Calculations with PBEsol in the unnamed code are used to find, among 8 films that contain silicon, one whose density of states near the Fermi level equals 0.371 states/eV per atom within 0.010 states/eV per atom. One candidate is calculated at a time.

Each candidate's mean nearest-neighbour distance has already been calculated. The values are given in the table below.

```json
[
  {"candidate": "MoSiC2(11-20)", "crystal structure": "P3m1", "film": "6.2 Å", "mean nearest-neighbour distance (Å)": 1.87},
  {"candidate": "Th3ZrSi2Ge2(010)", "crystal structure": "–", "film": "12 Å, Zr at the surface", "mean nearest-neighbour distance (Å)": 2.79},
  {"candidate": "Pt2SiGe(100)", "crystal structure": "Pmn2_1", "film": "7.3 Å", "mean nearest-neighbour distance (Å)": 2.40},
  {"candidate": "CoNi2IrSi2Ge2(001)", "crystal structure": "–", "film": "9 Å, Ir at the surface", "mean nearest-neighbour distance (Å)": 2.33},
  {"candidate": "WMoSi3Ge(010)", "crystal structure": "Amm2", "film": "4.6 Å", "mean nearest-neighbour distance (Å)": 2.53},
  {"candidate": "ThCu2Si2(100)", "crystal structure": "P4/nmm", "film": "6.1 Å", "mean nearest-neighbour distance (Å)": 2.50},
  {"candidate": "TiVSi2Ge2(110)", "crystal structure": "F222", "film": "4.1 Å", "mean nearest-neighbour distance (Å)": 2.41},
  {"candidate": "Nb3Si3GeAs2(100)", "crystal structure": "–", "film": "10 Å, Ge at the surface", "mean nearest-neighbour distance (Å)": 2.57}
]
```

Among films that contain silicon, a larger mean nearest-neighbour distance has mostly gone with a higher density of states near the Fermi level in earlier results, and the search uses this as a guide. TiVSi2Ge2(110) is taken first. Its density of states near the Fermi level comes out as 0.521 states/eV per atom. To bring the result down, a crystal with a smaller mean nearest-neighbour distance is chosen, namely CoNi2IrSi2Ge2(001) at 2.33 Å, and it yields 0.338 states/eV per atom. On a straight line through the last two points, the target corresponds to a mean nearest-neighbour distance of approximately 2.34 Å. The nearest remaining crystal, Pt2SiGe(100) (2.40 Å), gives 0.410 states/eV per atom. After three runs, the search is complete and has not found the wanted crystal. The interval from 2.33 Å to 2.40 Å is where its mean nearest-neighbour distance is expected to lie, judging by the results so far and the search rule, yet no remaining candidate falls inside it. The value closest to the aim of 0.371 states/eV per atom was 0.338 states/eV per atom, obtained for CoNi2IrSi2Ge2(001).